The question was at which biaxial strain in the (001) plane the strain normal to the plane of CaS (rock salt) reaches -0.22 %, to within 0.05 %. I've tried to answer it with LDA calculations in ABINIT 10.8.3. I should mention that I'm limited to -1.5, -0.75, +0.75 and +1.5 %, and runs at any other setting aren't possible.

Starting at +1.5 %, I obtained -0.45 %. Because a crystal that is stretched in a plane usually gets thinner across it, a value that is too low tells you which side of the range to search. I therefore went to +0.75 % and got -0.23 %. This meets the target of -0.22 %. The answer is therefore +0.75 %, with -0.23 %, found in two runs.